**Tuning the pressure of MgSe (rock salt) by biaxial strain in the plane normal to [111]**

At which biaxial strain in the plane normal to [111] does the pressure of MgSe (rock salt) reach 1.8 GPa, within 0.1 GPa? We answer this with calculations using r2SCAN in the unnamed plane-wave code. The available settings are -2.5, -2.08, -1.67, -1.25, -0.83 and -0.42 %. Values between them cannot be run.

The first run, at -0.83 %, gives 0.8 GPa. At this point the result is too low. It is known that stretching a crystal lowers the pressure in it. Applying this, the next setting is -1.25 %, and the run gives 1.3 GPa. The linear estimate from the last two runs is about -1.67 %. At -1.67 %, the nearest available setting, the result is 1.7 GPa. This lies within the tolerance around the target, and the search is complete after three runs.

All runs from this section are collected in the following table, in the order they were carried out.

```
strain (%)	pressure (GPa)
-0.83	0.8
-1.25	1.3
-1.67	1.7
```